For GaPt3 (Cu3Au type), the strain along [001] under uniaxial stress that brings the volume per atom to 15.37 Å³ within 0.01 Å³ was sought through calculations with MACE-MPA-0 in MACE. Only the values 0, +1.5, +3 and +4.5 % can be sampled in the calculations.

At 0 %, the first calculation yielded 15.33 Å³.
The result up to this point was too low. This, together with the fact that stretching a crystal usually gives it more volume, led to +3 % being calculated next, and 15.43 Å³ was obtained.
According to a straight line through the two latest results, the target lies at about +1.2 %. At +1.5 %, the nearest possible setting, 15.37 Å³ was obtained.
As this falls within the tolerance, no further settings were examined.